Matching a wanted bulk modulus within a set of crystals with the zinc-blende structure

The aim is to find, among 13 crystals with the zinc-blende structure, a crystal whose bulk modulus is 65.6 GPa to within 3.0 GPa. Candidates are calculated one after another using PBEsol+D3(BJ) in SIESTA 5.4.2. The table below lists the mean nearest-neighbour distance of each candidate, taken from previous calculations.

| candidate | mean nearest-neighbour distance (Å) |
|---|---|
| HgS | 2.5397 |
| MgSe | 2.5626 |
| ZnSe | 2.4366 |
| CdSe | 2.5996 |
| InSb | 2.8058 |
| SiC | 1.8849 |
| InP | 2.5380 |
| GaSb | 2.6348 |
| MgO | 1.9828 |
| HgTe | 2.8146 |
| AlSb | 2.6526 |
| CuCl | 2.2827 |
| InAs | 2.6269 |

The selection is guided by a trend seen in earlier results for crystals with the zinc-blende structure: those with a larger mean nearest-neighbour distance tend to have a lower bulk modulus.

For the first candidate, InSb, the bulk modulus comes out as 46.5 GPa. Being too low, the last result points to a smaller mean nearest-neighbour distance. AlSb, with 2.6526 Å, is calculated next and gives 58.0 GPa. A straight line through the last two results puts the target at a mean nearest-neighbour distance of about 2.5514 Å. Of the remaining candidates, MgSe comes closest (2.5626 Å), and it gives 51.1 GPa. The result for MgSe moved away from the target, contrary to the rule of thumb, so mean nearest-neighbour distance is not all that matters. The search continues. Since the value falls short of the target, the next candidate has a smaller mean nearest-neighbour distance. This is ZnSe (2.4366 Å), which yields 70.9 GPa. From the last two results, a straight line indicates a mean nearest-neighbour distance of roughly 2.4703 Å. InP, whose mean nearest-neighbour distance of 2.5380 Å is nearest among those left, gives 69.0 GPa. Since the value exceeds the target, the next candidate has a larger mean nearest-neighbour distance. This is HgS (2.5397 Å), which yields 66.1 GPa. This crystal therefore meets the requirement, and the search concludes after six runs.